Among 14 crystals that contain scandium, we look for one whose mean nearest-neighbour distance comes to 2.19 Å, allowing 0.03 Å. The mean nearest-neighbour distance is obtained with PW91 in VASP, candidate by candidate.

Each candidate's mean atomic mass is known beforehand and appears in the table below.

| candidate | structure | mean atomic mass (u) |
|---|---|---|
| Sc2PdPtSb2 | P-4m2 | 105.8 |
| ScSe | NiAs type | 62.0 |
| YScAl2N4 | Pmm2 | 30.5 |
| ScHgC2 | P4/nmm | 67.4 |
| Sc2GaInO6 | R3 | 37.0 |
| ScGaF6 | R-3 | 28.6 |
| Sc2Al2InN5 | C2/m | 32.9 |
| ScInSe3 | P6_3/mmc | 79.3 |
| LaScO3 | P3m1 | 46.4 |
| ScAlGa2N4 | Pm | 33.4 |
| Sc2Al2InN5 | Imm2 | 32.9 |
| ScVSbP | P6_3mc | 62.2 |
| ScInO3 | P6_3/mmc | 41.6 |
| ScB2 | P6/mmm | 22.2 |

For crystals that contain scandium, earlier results link a higher mean atomic mass to a larger mean nearest-neighbour distance in most cases. The choice of the next candidate follows this rule.

1. A first calculation, for ScInO3, yields a mean nearest-neighbour distance of 2.10 Å.
2. With the last value too low, LaScO3 is taken next, as its mean atomic mass (46.4 u) is higher. The calculation yields 2.20 Å.

Here the target of 2.19 Å is met, and the crystal in question has been found after two runs.